A crystal with a wanted transverse speed of sound among crystals that contain selenium

Problem: which of 13 crystals that contain selenium has a transverse speed of sound of 1.637 km/s, within 0.020 km/s? The transverse speed of sound is calculated for one candidate at a time with PET-OMAD-S in UPET 0.3.1.

Already available for each candidate is its mean atomic mass, as listed here.

| candidate | mean atomic mass (u) |
|---|---|
| GaInSeS (P2_1) | 73.9 |
| Cd4Te2SeS (Pm) | 102.0 |
| Pd4Se5S3 (R3) | 76.4 |
| Bi4Se3 (R-3m) | 153.3 |
| InTlCu2Se4 (I-4) | 95.3 |
| Cd2Pb6Se5S3 (Pm) | 122.4 |
| GeSnSe2 (P4/mmm) | 87.3 |
| Zn4Cd6Te3SeS6 (P1) | 79.5 |
| BeSe (zinc blende) | 44.0 |
| NbCu3Se4 (P-43m) | 74.9 |
| Cd2HgSe2S (Imm2) | 102.6 |
| Mg4Te3Se (Cm) | 69.9 |
| GeSe (R3m) | 75.8 |

Since earlier results for crystals that contain selenium show that a higher mean atomic mass mostly comes with a lower transverse speed of sound, the mean atomic mass serves as a guide.

To start, we take Mg4Te3Se, which gives 1.769 km/s. Too high, then. Next is Pd4Se5S3, whose mean atomic mass of 76.4 u is higher, and it yields 1.632 km/s. Here we have found the crystal in question, and no further run is needed.